Which of 9 crystals of space group Pmmm that contain silicon had a bulk modulus of 137 GPa, within 1 GPa? To find out, we calculated the bulk modulus of one candidate at a time, using PET-MAD-S 1.6 in UPET.

Earlier calculations had given us the formation energy for each candidate. The table below lists them.

| candidate | formation energy (eV/atom) |
|---|---|
| HfVSi2 | -0.287 |
| ZrVSi2 | -0.310 |
| Ta4Si3Ge | -0.169 |
| ZrTi3Si4 | -0.512 |
| TiVSi2 | -0.410 |
| NbVSiGe | -0.151 |
| Ti3NbSi4 | -0.481 |
| Ti2Ta2Si3Ge | -0.350 |
| TaVSi2 | -0.210 |

Our choice was guided by earlier results for crystals of space group Pmmm that contain silicon. In those, a higher formation energy had mostly come with a higher bulk modulus.

We began with ZrTi3Si4 and obtained a bulk modulus of 123 GPa.

Since the value was too low, the next candidate needed a higher formation energy. We took TiVSi2 (-0.410 eV/atom), which gave 148 GPa.

A straight line through the last two results put the target at a formation energy of about -0.455 eV/atom. Of the candidates left, Ti3NbSi4 came nearest (-0.481 eV/atom), and it gave 136 GPa.

Its result fell within the tolerance of the target, and we ended the search after three runs.